We look among 12 crystals that contain sulfur for a band gap of 3.008 eV within 0.100 eV, calculating one candidate after another with RPBE in Elk. The geometries come from an earlier relaxation with PBE. Known mean atomic mass of each candidate:

```
candidate            mean atomic mass (u)
Zn2SeS (P-4m2)                       60.4
Mg2SeS (P-4m2)                       39.9
ZnCdHg4Te4S2 (P3m1)                 129.6
Pb2SeS (R-3m)                       131.4
Zn2SeS (R-3m)                        60.4
ZnHg2Te2S (P3m1)                    125.6
ZrPbS3 (P4mm)                        78.9
Cs2S (antifluorite)                  99.3
AlInS3 (P6_3/mmc)                    47.6
Li2S (antifluorite)                  15.3
Hg2SeS (P-4m2)                      128.1
Hg2SeS (R-3m)                       128.1
```

The choice is guided by earlier results for crystals that contain sulfur: a higher mean atomic mass mostly means a smaller band gap. Hg2SeS (P-4m2) comes first and yields 0.000 eV. Too low. Next is Mg2SeS, whose mean atomic mass is lower (39.9 u). Result: 2.953 eV. The result meets 3.008 eV within the tolerance, and this crystal is the one looked for.